Which of these 10 crystals that contain mercury has a density of 6.26 g/cm³, within 0.04 g/cm³? We calculate the density for one candidate at a time, using r2SCAN in the unnamed code.

Before we start, the table shows the known mean atomic mass of every candidate.

```json
[
  {"candidate": "HgPbTe2 (R3m)", "mean atomic mass (u)": 165.7},
  {"candidate": "MgZnHgTe3 (P3m1)", "mean atomic mass (u)": 112.2},
  {"candidate": "HgCdTe2 (Cm)", "mean atomic mass (u)": 142.1},
  {"candidate": "CdHgS2 (Pna2_1)", "mean atomic mass (u)": 94.3},
  {"candidate": "HgPtTeSe (P4/mmm)", "mean atomic mass (u)": 150.6},
  {"candidate": "ZnHgSeS (Pmm2)", "mean atomic mass (u)": 94.3},
  {"candidate": "CdHg2Se2S (Cmc2_1)", "mean atomic mass (u)": 117.3},
  {"candidate": "Zn3HgTe4 (P-43m)", "mean atomic mass (u)": 113.4},
  {"candidate": "ZnHg3Te2S2 (Cm)", "mean atomic mass (u)": 123.3},
  {"candidate": "Cd3Hg3Te2SeS3 (P31m)", "mean atomic mass (u)": 114.1}
]
```

We can use a trend seen in earlier results for crystals that contain mercury. Those with a higher mean atomic mass mostly have a higher density, which tells us where to look.

We begin with MgZnHgTe3, and the result is 5.72 g/cm³. To bring the value up, we go to a crystal with a higher mean atomic mass: ZnHg3Te2S2, at 123.3 u. This gives 7.15 g/cm³. A straight line through the last two results puts the target at a mean atomic mass of about 116.4 u. Of the crystals left, CdHg2Se2S comes nearest, with 117.3 u, and it gives 6.93 g/cm³. Too high. So we look for a lower mean atomic mass and choose Zn3HgTe4, at 113.4 u. Its result is 6.24 g/cm³. So this is the crystal we were looking for, and the search stops here after four runs.